This report covers a search among 10 crystals of space group I-4m2 for a formation energy of -1.695 eV/atom within 0.060 eV/atom. Each candidate is calculated separately with PBEsol in VASP.

Starting point: volume per atom per candidate, from earlier calculations.

| candidate | volume per atom (Å³) |
|---|---|
| Sc2AlInN4 | 10.963 |
| CsRbOs4O12 | 14.521 |
| Sc3Ge2N3O4 | 10.517 |
| LuNbSi2O8 | 10.731 |
| Ga2InBi2As | 30.394 |
| ScPbSe2I | 33.765 |
| YSc2GaN4 | 11.744 |
| NbMnC | 12.043 |
| ScAlIn2N4 | 11.290 |
| Al3Ga2In2P7 | 21.650 |

Among crystals of space group I-4m2, a larger volume per atom has mostly gone with a higher formation energy in earlier results, and the search uses this to choose the next candidate.

The search begins with Sc2AlInN4, for which the result is -1.214 eV/atom.

The value exceeds the target. Next is Sc3Ge2N3O4, which has a smaller volume per atom (10.517 Å³). Result: -1.668 eV/atom.

This is the crystal that was looked for, and the search ends.